### Finding the biaxial strain in the (0001) plane that gives Cd2SeS (P3m1) a chosen band gap

The task is to find the biaxial strain in the (0001) plane at which the band gap of Cd2SeS (P3m1) reaches 1.631 eV, within 0.010 eV. We answer this with HSE06@PBE calculations in GPAW. The crystal structures were relaxed beforehand with PBEsol, a different method from the one used for these values. Runs are limited to -4.5, -3, -1.5 and 0 %, and no other setting can be chosen.

The search begins with a run at -4.5 %, which gives 1.405 eV. Since the first run already sat at one end of the range and fell short, the search can only continue in one direction. The next run uses -1.5 % and returns 1.589 eV. We moved in the right direction but are not there yet. Going further, to 0 %, gives 1.633 eV. The value of 1.633 eV at 0 % lies within the tolerance, so we stop here. It took three runs to reach 1.631 eV.